Here the strain along a shortest lattice vector under uniaxial stress serves as the setting to be tuned. The goal is a band gap of 1.796 eV for W3SeS5 (single layer), within 0.010 eV, as calculated with r2SCAN in GPAW. Only the settings 0, +0.75, +1.5 and +2.25 % are accessible in the calculations.

The initial setting is 0 %. It gives 1.870 eV. The first run was made at an extreme setting. Its result was too high. This left only the settings on one side as candidates. The next choice was +0.75 %, which gave 1.791 eV. The result meets the target of 1.796 eV within the tolerance. No further run is needed, and the search ends after two runs. Between the runs, the value 1.796 eV is crossed at about +0.703 %, according to interpolation.